We want the lattice parameter a of TiNb2WO8 (Cm) to be 12.239 Å, give or take 0.020 Å. The setting we change is the pressure. Each run is a PBEsol calculation in the unnamed plane-wave code. The calculations can be done at 0, 3, 6 and 9 GPa. No other settings are available.

The first try is at 3 GPa, and it gives 12.272 Å.

The last value was too high. Since pressure usually shortens the lattice parameters, the right move is toward 6 GPa. The result there is 12.191 Å.

So no setting hits the target. The target, 12.239 Å, falls between the results for 3 GPa and 6 GPa, two neighbouring settings, but both miss by more than the tolerance. The best we have is 3 GPa, which gives 12.272 Å. A straight line between the two results would reach the target near 4.2 GPa.